The goal is a surface energy of 2.61 J/m² for Fe (fcc), within 0.01 J/m², by adjusting the thickness of a film with (111) faces. The runs below were done with PET-OMat-S in UPET. The set of settings is fixed at 3.9, 5.9, 7.9 and 9.8 Å, and runs outside that set are not possible.

I started at 9.8 Å, which gives 2.49 J/m². The first run used a setting at one end of the range, and its value came out too low. That leaves only the settings on one side, so the next run uses 7.9 Å. It gives 2.50 J/m².

The result moved toward the target but did not reach it. A run further along, at 5.9 Å, gives 2.53 J/m². Still short of the target, though moving the right way, so I continued to 3.9 Å, which gives 2.61 J/m². That is within the tolerance, so 3.9 Å is the answer, with a value of 2.61 J/m². The search took four runs.